To find the strain along [11-20] under uniaxial stress that gives Si3PbC4 (P3m1) a minimum direct gap of 1.230 eV (within 0.006 eV), I ran GPAW with GLLB-SC at several settings. Before these runs, the structures were relaxed with a different method, PBE. The calculations can only be done at -0.75, 0, +0.75 and +1.5 %, so those are the values to pick from.

I started at +0.75 %. That gave 1.341 eV. The value was too high. With one point I didn't know the direction, so I tried 0 %. That gave 1.337 eV. Still short of the target, though the direction was right. I tried −0.75 % next. The result was 1.232 eV. This lies within the tolerance of the target. The search took three runs.